Which biaxial strain in the (001) plane yields the wanted band gap for Zn4SiSn3P8 (C2)

Task: find the biaxial strain in the (001) plane at which the band gap of Zn4SiSn3P8 (C2) reaches 0.88 eV, within 0.02 eV. Calculations with vdW-DF3-opt2 in Quantum ESPRESSO answer this. The crystal structures were relaxed beforehand with HSE06. Runs are possible only at -1.2, 0, +1.2 and +2.4 %.

A first calculation at -1.2 % returns 1.14 eV. Already at an end of the range, the first run gave a value that is too high. That leaves settings on one side only. Next is 0 %, which gives 1.08 eV. Right direction, too short a step. Moving on to +1.2 % gives 0.89 eV. This lies within the tolerance. Done in three runs.